### A search among films that contain nitrogen for a chosen electron affinity

My question here is which of 10 films that contain nitrogen reaches an electron affinity of 5.55 eV, with a tolerance of 0.03 eV. I answered it by calculating candidates one after another with r2SCAN in the unnamed plane-wave code. Before these calculations, I relaxed the structures with a different method, PBEsol. For each candidate I already have the band gap from previous calculations, which the following table lists.

| candidate | crystal structure | film | band gap (eV) |
|---|---|---|---|
| Sn3N4(0001) | P6_3/m | 5.2 Å | 0.29 |
| In4As2PN(11-20) | R3m | 6.1 Å | 0.80 |
| YScInN3(11-20) | P3m1 | 8.3 Å | 1.08 |
| AlGa4P2N3(11-20) | R3m | 6.8 Å | 1.64 |
| Ga2AsN(11-20) | R3m | 7.1 Å | 0.78 |
| AlB2PN2(100) | Imm2 | 5.1 Å | 0.99 |
| Ga3AlN4(010) | Cm | 4.7 Å | 1.87 |
| GaN(10-10) | – | 14 Å, Ga at the surface | 2.03 |
| GaIn3N4(11-20) | R3m | 6.9 Å | 0.93 |
| In2AsN(11-20) | R3m | 5.8 Å | 0.43 |

To choose among the candidates, I rely on a trend seen in earlier results for films that contain nitrogen: where the band gap is larger, the electron affinity is mostly smaller. The search starts with In4As2PN(11-20). Its electron affinity is 4.40 eV. This is too low, so I turned to a crystal with a smaller band gap: Sn3N4(0001), whose band gap is 0.29 eV. It gives 5.54 eV. This is the crystal I was looking for, so the search ends here, after two runs.